### Finding the biaxial strain in the (001) plane that gives ZnNi (P4/mmm) a chosen volume per atom

For ZnNi (P4/mmm), the volume per atom should reach 11.565 Å³, give or take 0.004 Å³. The setting varied is the biaxial strain in the (001) plane, and each run uses PET-MAD-S 1.6 in UPET. Runs are available only at the following settings: 0, +1, +2 and +3 %.

The search starts at 0 %, which gives 11.493 Å³.

At this point the value is too low. We know that stretching a crystal usually gives it more volume. Following that, the next choice is +2 %, and the result is 11.566 Å³.

At +2 % the value is 11.566 Å³, which meets the target of 11.565 Å³. This took two runs in all.